Which of 9 elemental crystals has a Fermi velocity of 6.028 ×10⁵ m/s, within 0.200 ×10⁵ m/s? We calculate the Fermi velocity with RPBE in GPAW, one candidate at a time.

The table below lists the volume per atom of every candidate, taken from earlier calculations.

```
candidate  volume per atom (Å³)
Ru (hcp)                   13.9
Ru (fcc)                   14.0
Ru (bcc)                   14.4
Co (fcc)                   11.3
Mg (hcp)                   23.6
Ag (fcc)                   18.6
W (bcc)                    16.3
V (bcc)                    13.9
Fe (bcc)                   11.8
```

The choice follows a trend from earlier results for elemental crystals: those with a larger volume per atom mostly have a higher Fermi velocity. A first calculation for Co yields 3.693 ×10⁵ m/s. The result lies below the target. We therefore turn to Ru (hcp), whose volume per atom of 13.9 Å³ is larger, and obtain 6.159 ×10⁵ m/s. With this result, the search has found the crystal it needs.